Among 10 crystals of space group P-1, a crystal with a volume per atom of 12.202 Å³ (tolerance 0.300 Å³) was sought. Each candidate was calculated in turn with r2SCAN in VASP 6.6.1. The candidates and their known mean atomic mass were as follows.

\begin{tabular}{lr}
\hline
candidate & mean atomic mass (u) \\
\hline
La2C2BrN4Cl & 47.32 \\
SiGeS4O12 & 23.39 \\
LaYH2O4 & 36.73 \\
Sr2ZrHfP4 & 71.11 \\
Ca4HfN4 & 43.87 \\
Na4Ta3SbO12 & 47.43 \\
NaP3H2O9 & 17.46 \\
V2GaInO8 & 34.53 \\
Sc6Al3Ga2InN12 & 32.21 \\
SrC2 & 37.21 \\
\hline
\end{tabular}

For crystals of space group P-1, earlier results indicated that the volume per atom was mostly larger where the mean atomic mass was higher. The search made use of this.

The initial candidate, Ca4HfN4, yielded a volume per atom of 16.853 Å³. The value was above the target. Sc6Al3Ga2InN12 followed, with a lower mean atomic mass of 32.21 u, and yielded 10.450 Å³. The last two results, joined by a straight line, indicated a mean atomic mass of roughly 35.40 u. The next candidate was V2GaInO8 (34.53 u), giving 10.460 Å³. The value was below the target. SrC2 followed, with a higher mean atomic mass of 37.21 u, and yielded 19.119 Å³. To bring the value down, a lower mean atomic mass was needed. LaYH2O4, at 36.73 u, was calculated and returned 12.160 Å³. This crystal satisfied the criterion, and the search was closed.